Here the candidates are 11 films with (100) faces, and the target is an ionisation energy of 4.97 eV within 0.10 eV. We compute it with PBE in CP2K for one crystal at a time. The table below lists the band gap for each candidate, taken from earlier calculations.

```
candidate      crystal structure                   film  band gap (eV)
Na3PSe4(100)             P-42_1c                 18.4 Å            1.2
Al3Sb2P(100)               I-4m2                  8.5 Å            0.7
Si4Ge(100)                  C2/m        5.6 Å, H-capped            1.9
YSc4N5(100)                 C2/m                  9.4 Å            0.6
Sc5AlN6(100)                C2/m                 14.1 Å            0.2
GaAlN2(100)               Pmn2_1                  6.3 Å            2.2
HgWTeO6(100)             P-42_1m                 10.6 Å            2.4
ScGaO3(100)                 C2/m                 12.7 Å            3.4
KAlF4(100)                     –  7 Å, F at the surface            6.4
LuTiClO3(100)               C2/m                  9.5 Å            2.4
HfWO4(100)                  P2_1                 14.9 Å            0.2
```

In earlier work on films with (100) faces, crystals with a larger band gap mostly had a higher ionisation energy. We rely on this trend, within films with (100) faces, to pick the next candidate.

Starting with Sc5AlN6(100), we find an ionisation energy of 3.16 eV.

The result is below target, so HgWTeO6(100), with a larger band gap of 2.4 eV, is next. It gives 7.50 eV.

A straight line through the last two results puts the target at a band gap of about 1.1 eV. Of the crystals left, Na3PSe4(100) comes nearest (1.2 eV), and it gives 5.34 eV.

The linear estimate through the last two points is a band gap of about 1.0 eV. We calculate Al3Sb2P(100), whose band gap of 0.7 eV is closest, and get 4.97 eV.

That makes it the crystal we set out to find.